Target for ZrHfSi2S2 (P4mm): lattice parameter a of 3.56 Å, tolerance 0.01 Å. The setting varied is share of S replaced by Se. Calculations use PET-OMAD-S in UPET. Runs are possible only at 0, 25, 50 and 75 %.

The starting run, at 50 %, yields 3.54 Å. The value is below target. To find the direction, a second run at 25 % gives 3.53 Å. Direction reversed. Run at 75 % returns 3.56 Å. This result is close enough to 3.56 Å, and the search ends.

The table below lists every run from this entry in order of execution.

| share replaced (%) | a (Å) |
|---|---|
| 50 | 3.54 |
| 25 | 3.53 |
| 75 | 3.56 |